The question is which biaxial strain in the (0001) plane brings the density of AlFeBi2O6 (R-3) to 8.13 g/cm³, within 0.02 g/cm³. Runs with SevenNet-l3i5 in SevenNet 0.13.0 are used to find it. The search is restricted to -2, -1, 0, +1 and +2 %, since runs are possible at these settings alone.

The initial setting is 0 %. It gives 8.33 g/cm³.
It is known that stretching a crystal usually lowers its density. With the current value too high, this fixes the side on which the next setting lies. The run at +1 % gave 8.20 g/cm³.
A straight line through the last two runs reaches the target at about +1.5 %. The nearest available setting is +2 %, which gives 8.08 g/cm³.
The settings +1 % and +2 % are adjacent in the available range. The target, 8.13 g/cm³, falls between their results. Neither result is within the tolerance, so no setting meets the target. The nearest result comes from +2 % and is 8.08 g/cm³. Linear interpolation between the two places the target at about +1.6 %.